We want the share of In replaced by Al at which GaIn3N4 (Pm) has a lattice parameter b of 3.272 Å. A tolerance of 0.020 Å is allowed. The runs use PET-OMAD-S in UPET. The available settings are 0, 33.3, 50, 83.3 and 100 %. No other values can be run.

The first run is at 83.3 %. It gives 3.180 Å. That is below the target. A single run cannot tell the direction, so we also try 50 %. It gives 3.283 Å. That is close enough to 3.272 Å. We stop here.